**Finding the biaxial strain in the (100) plane that gives NbAlPb2O6 (P4/mmm) the minimum direct gap we want**

At which biaxial strain in the (100) plane does NbAlPb2O6 (P4/mmm) reach a minimum direct gap of 1.10 eV, within 0.01 eV? I worked this out with PBE calculations in VASP 6.6.1. The setup allows runs at -1, 0, +1 and +2 %, but not at any other setting.

Starting at 0 %, the calculation gave 0.93 eV.

It came out too low. To find out which way to go, I ran +2 % as well and got 1.10 eV. With that, the target of 1.10 eV is met within the tolerance, and the search is done.